This search goes through 9 crystals of space group Pm-3m one at a time, calculating the maximum zone-centre phonon frequency without LO shift with r2SCAN in the unnamed plane-wave code, until one reaches 374.99 cm⁻¹ within 8.00 cm⁻¹. The table below gives the mean nearest-neighbour distance of every candidate, taken from earlier calculations.

```
candidate  mean nearest-neighbour distance (Å)
Sc3TiN4                                  2.212
Al3InSe4                                 2.786
CoPd3Si8                                 2.368
NbSi3N4                                  2.156
Sc3ZrN4                                  2.258
Ta3NbC4                                  2.234
Y3CuN                                    2.564
Sc3HfN4                                  2.248
Mg3ZnO4                                  2.111
```

For crystals of space group Pm-3m, earlier data show a lower maximum zone-centre phonon frequency without LO shift mostly accompanying a larger mean nearest-neighbour distance. That trend informs which candidate comes next.

1. A first run on Sc3TiN4 returns a maximum zone-centre phonon frequency without LO shift of 577.99 cm⁻¹.
2. As the result is above the target, the next candidate should have a larger mean nearest-neighbour distance. Y3CuN, at 2.564 Å, comes out at 375.36 cm⁻¹.

This is the crystal we were looking for, so the search stops here.